At which pressure does the volume per atom of NiRu3 (Immm) reach 12.97 Å³, within 0.01 Å³? Calculations with vdW-DF-cx in SIESTA can answer this. Runs were possible at a fixed set of settings only. These were 0, 1.5, 3 and 4.5 GPa.

A first calculation at 3 GPa gives 12.85 Å³.
The search tries 1.5 GPa next and gets 12.91 Å³. The reason for this choice is simple. The value was too low, and pressure lowers the volume per atom.
Fitting a straight line to the last two runs gives about 0.0 GPa. So the next run is at 0 GPa. It gives 12.97 Å³.
That is within the tolerance, and the search ends.